Finding the biaxial strain in the (001) plane that gives HfSiO4 (I4_1/amd) a chosen in-plane stress

Calculations with PBEsol in VASP 6.6.1 determine the biaxial strain in the (001) plane that brings the in-plane stress of HfSiO4 (I4_1/amd) to 3.70 GPa within 0.40 GPa. Calculations can be run at -1, -0.5, +0.5 and +1 % and at no other settings.

At -1 %: -4.40 GPa.
As more stretching needs more tensile stress, a value that is too low points to +0.5 %. That run gives 2.04 GPa.
By a straight line through the last two runs, the target lies at about +0.89 %. Run at +1 %, the nearest available: 3.97 GPa.
That matches 3.70 GPa within tolerance, and the search stops here, after three runs.